**Finding the strain along [0001] under uniaxial stress at which Se (P3_121) reaches a target mean nearest-neighbour distance**

At which strain along [0001] under uniaxial stress does the mean nearest-neighbour distance of Se (P3_121) reach 2.4405 Å, within 0.0007 Å? Runs with PBE+D3(BJ) in GPAW answer this. The available settings are -1, 0, +1 and +2 %. No other setting can be run.

Starting at 0 %, the result is 2.4450 Å.

It is known that stretching a crystal usually moves its atoms apart. Because the current value is too high, the next run used -1 % and obtained 2.4406 Å. Since the result is within the tolerance, the search ends.